We look for the pressure that gives Ti (hcp) a Drude plasma energy of 4.36 eV, within 0.02 eV. Each run is a PBEsol calculation in Quantum ESPRESSO 7.5. Runs were possible at a fixed set of settings only. These were 0, 4, 8, 12 and 16 GPa.

A first calculation at 0 GPa gives 3.95 eV.
With 4 GPa, the value is 4.06 eV. This setting comes next because the first run, at one end of the range, gave a value that was too low. Only one side was left to try.
Fitting a straight line to the last two runs gives about 14.9 GPa. So the next run is at 16 GPa. It gives 4.36 eV.
The target is reached, and the search ends after three runs.